This search concerns Ga3Sb2As (P3m1): which strain along [1-100] under uniaxial stress gives a density of 5.521 g/cm³, within 0.005 g/cm³? Each run is an LDA calculation in CP2K. The settings available for the runs are 0, +1.2, +2.4 and +3.6 %, and no others.

The search opens with a run at 0 %, which gives 5.627 g/cm³.
Our value is too high, and stretching a crystal usually lowers its density. The search therefore moves to +1.2 %, where we get 5.593 g/cm³.
Following a straight line through the two latest results, the target should lie near +3.7 %. The run at +3.6 %, the nearest setting, gives 5.522 g/cm³.
This is within the tolerance, so the search ends here.